One candidate at a time, LDA calculations in SIESTA 5.4.2 give the lattice parameter a of 12 crystals of space group I2_12_12_1 that contain arsenic, until one reaches 5.889 Å within 0.020 Å. Each candidate's mean atomic mass is already available, as listed here.

```
candidate  mean atomic mass (u)
CdSiAsP                   61.60
AlGaSbAs                  73.35
MgSiSbAs                  62.27
ZnPbSbAs                 117.32
In4As3P                   89.38
ZnPbAsP                   94.62
ZnSnAsP                   72.50
ZnSiAsP                   49.84
ZnGeAsP                   60.98
CdSnAsP                   84.25
MgSiAsP                   39.57
ZnSnSbAs                  95.19
```

Within crystals of space group I2_12_12_1 that contain arsenic, earlier results link a higher mean atomic mass to a larger lattice parameter a in most cases. This points the search to the next candidate. Starting with ZnGeAsP, we obtain a lattice parameter a of 5.515 Å. To raise the result, we choose ZnSnSbAs, whose mean atomic mass of 95.19 u is higher. The calculation gives 6.011 Å. Based on a straight line through the last two values, the target lies at a mean atomic mass of approximately 86.78 u. The closest candidate not yet calculated is CdSnAsP, at 84.25 u, and its result is 5.919 Å. The last two results, joined by a straight line, reach the target at a mean atomic mass of about 80.68 u. Next comes AlGaSbAs, the closest left at 73.35 u, which gives 5.883 Å. This crystal is therefore the one sought, and the search ends after four runs.